Locating a desired minimum direct gap among crystals that contain oxygen

This section looks among 8 crystals that contain oxygen for one whose minimum direct gap lies within 0.07 eV of 2.72 eV. Each candidate was calculated in turn with mBJ in VASP. The structures used here had previously been relaxed with r2SCAN+rVV10. The mean atomic mass of each candidate is already known and is listed below.

```
candidate	structure	mean atomic mass (u)
Ge2OF2	C2/m	39.9
NbPb2BiO6	Pmm2	81.2
CdSnO2	P4mm	65.8
MgSnO2	P4mm	43.8
ZnSnO2	P4mm	54.0
GeSnO2	P4mm	55.8
Sn8TeO7	Cm	74.3
MoO3	P2_1/m	36.0
```

Among crystals that contain oxygen, a higher mean atomic mass has mostly gone with a smaller minimum direct gap in earlier results. This guided the choice of candidates.

I began with MoO3, which gave 3.55 eV. To bring the value down, I chose GeSnO2, whose mean atomic mass is higher at 55.8 u. Its result was 2.21 eV. I estimated the required mean atomic mass at about 48.3 u with a straight line through the last two points. MgSnO2, at 43.8 u, was the closest match left and gave 3.08 eV. From the last two results, a linear estimate pointed to a mean atomic mass of about 48.8 u. Among the remaining candidates, ZnSnO2 was closest, with 54.0 u, and its result was 2.73 eV. With this result inside the tolerance, this crystal is the one sought, found after four runs.